To settle which strain along [010] under uniaxial stress yields a density of 6.37 g/cm³ for Y2TaNbO8 (P2), within 0.01 g/cm³, a series of PBE calculations was run in VASP. Runs are available at -3, -1.5, 0, +1.5 and +3 % and at no other settings.

To begin with, a run at −3 % gives 6.51 g/cm³.

It is known that stretching a crystal usually lowers its density. Since the value found so far is too high, the search shifts accordingly to 0 %, where the result is 6.41 g/cm³.

A linear estimate from the last two runs points to roughly +1.2 %, so the next run uses the nearest available setting, +1.5 %, and yields 6.35 g/cm³.

The search closes without a match. The target of 6.37 g/cm³ lies between the results for 0 % and +1.5 %, two adjacent settings, but both miss by more than the tolerance allows. Of the pair, +1.5 % comes nearest with 6.35 g/cm³. Interpolating linearly between them puts the target at about +1.0 %.